Of 10 crystals of space group R-3m that contain nitrogen, the aim was to identify one with a density of states near the Fermi level of 0.34 states/eV per atom, to within 0.01 states/eV per atom. The density of states near the Fermi level was obtained with LDA in SIESTA, candidate by candidate.

Earlier calculations had provided the mean nearest-neighbour distance for every candidate. These values are given in the following table.

```
candidate  mean nearest-neighbour distance (Å)
Sc2CN                                    2.241
TaNb3N4                                  2.171
Zr2CN                                    2.296
Nb5CN4                                   2.179
Zr2NO                                    2.243
Mo2N                                     2.121
Hf4TaC2N3                                2.230
Ru2N                                     2.108
Zr4TiN5                                  2.225
Ta2Nb3N5                                 2.170
```

For crystals of space group R-3m that contain nitrogen, a larger mean nearest-neighbour distance had mostly coincided with a lower density of states near the Fermi level in earlier results, so candidates were selected with this in mind.

For the first candidate, TaNb3N4, the calculation gave a density of states near the Fermi level of 0.43 states/eV per atom.

To bring the value down, the search moved to a larger mean nearest-neighbour distance: Nb5CN4, with 2.179 Å, gave 0.43 states/eV per atom.

Since the result was too high, the next candidate was chosen with a larger mean nearest-neighbour distance. This was Zr4TiN5 (2.225 Å), which gave 0.34 states/eV per atom.

It was thus the crystal the search had aimed at, and no further candidates were examined.